Search among zirconium vacancies for a specified value of the defect formation energy

Calculations with PBEsol in Quantum ESPRESSO 7.5 are used to find, among 12 zirconium vacancies, a crystal whose defect formation energy equals 17.2 eV to within 0.6 eV. Only one candidate is calculated at a time. For each candidate, the outward shift of the neighbours has been obtained in earlier calculations. These values are collected in the table below.

```
candidate,crystal structure,defect,mean outward shift of neighbours (Å)
ZrHf9,P-6m2,"Zr vacancy, cell of 39 atoms",-0.031
Zr3GeO8,I-42m,"Zr vacancy (4-fold site), cell of 23 atoms",0.064
Zr2TiN3,P-3m1,"Zr vacancy, cell of 23 atoms",0.069
ZrSiTe,P4/nmm,"Zr vacancy, cell of 23 atoms",-0.070
Zr3TiO8,I-42m,"Zr vacancy (8-fold site), cell of 23 atoms",0.211
ZrTaNb2N4,P-6m2,"Zr vacancy, cell of 31 atoms",0.034
Zr3Hg,Pm-3n,"Zr vacancy, cell of 31 atoms",-0.028
ZrTiN2,R-3m,"Zr vacancy, cell of 27 atoms",0.037
Zr2Hf2CN3,P-3m1,"Zr vacancy, cell of 31 atoms",0.105
ZrSi2,Cmcm,"Zr vacancy, cell of 29 atoms",-0.127
Zr3Sn,Pm-3n,"Zr vacancy, cell of 31 atoms",-0.012
ZrRuP,P-62m,"Zr vacancy, cell of 26 atoms",-0.024
```

Candidates were chosen with reference to earlier results for zirconium vacancies, which show that a larger outward shift of the neighbours mostly goes with a higher defect formation energy. A first calculation is performed for the Zr vacancy in ZrSiTe and yields a defect formation energy of 4.3 eV. As the value falls short of the target, a candidate with a larger outward shift of the neighbours is chosen, namely the Zr vacancy in Zr2TiN3 (0.069 Å), which yields 3.6 eV. Contrary to the expected trend, the value for the Zr vacancy in Zr2TiN3 lies further from the target. This shows that the outward shift of the neighbours is not the only relevant factor, and further candidates are calculated. A crystal with a larger outward shift of the neighbours is required because the result lies below the target. The Zr vacancy in Zr3TiO8, with an outward shift of the neighbours of 0.211 Å, is calculated next and gives 16.7 eV. This crystal is thus the one sought, and no further candidates were calculated. In total, three runs were made.